Finding a chosen band gap among crystals of two elements

The target is a band gap of 4.4 eV, within 0.2 eV. There are 10 crystals of two elements to choose from. Candidates are calculated one by one, using HSE06 in VASP. These calculations used fixed structures. They had been relaxed earlier with r2SCAN. No calculation is needed for the mean atomic mass. It is known for every candidate, as listed.

```
candidate  structure  mean atomic mass (u)
SrCl2           Pnnm                    53
ZrO2        I4_1/amd                    41
ZrSe2       I4_1/amd                    83
Si5Ge          P-3m1                    36
TiMo       CsCl type                    72
Sn3P2          Pn-3m                    84
Cd3Sb2         Pn-3m                   116
Nb2O5           C2/m                    38
Nb3Al          Pm-3n                    76
SrO        NiAs type                    52
```

The choice is guided by earlier results. In crystals of two elements, the mean atomic mass and the band gap mostly move in opposite directions. A higher mean atomic mass points to a smaller band gap. First comes Sn3P2. Its result is 0.0 eV. Too low. The next candidate needs a lower mean atomic mass. That is ZrO2, at 41 u. Its result is 5.6 eV. A linear estimate points to a mean atomic mass of roughly 50 u. Of the remaining crystals, SrO is closest, with 52 u. The calculation gives 4.5 eV. This crystal meets the target of 4.4 eV. The search is complete.